Which of 11 crystals of three elements has a band gap of 6.145 eV, within a tolerance of 0.200 eV? To answer this, the band gap of individual candidates is calculated in turn with r2SCAN+D3(BJ)-ATM in the unnamed plane-wave code. Previous calculations have established the mean nearest-neighbour distance of each candidate. The table below presents these values.

```
candidate,mean nearest-neighbour distance (Å)
ZrSiO4 (P2/c),1.81
MgCd3Se4 (P-43m),2.60
Ga2SbP (R3m),2.43
TiBr2F2 (Cmmm),2.12
Nb4CN3 (P-6m2),2.20
LaAgO2 (P6_3/mmc),2.13
HfSiO4 (I4_1/amd),1.70
LuGaO3 (R-3c),2.00
Ga8Sb7P (F-43m),2.56
Ga3As2N (I-4m2),2.24
VPO4 (Cmcm),1.60
```

In selecting candidates, use is made of the observation, based on earlier results for crystals of three elements, that a larger mean nearest-neighbour distance is mostly associated with a smaller band gap.

The first candidate is TiBr2F2, with a band gap of 0.781 eV. To raise the result, a candidate with a smaller mean nearest-neighbour distance is selected, namely HfSiO4 (1.70 Å). It yields 6.023 eV. With a value of 6.023 eV, HfSiO4 lies within the tolerance of the target, and two runs suffice.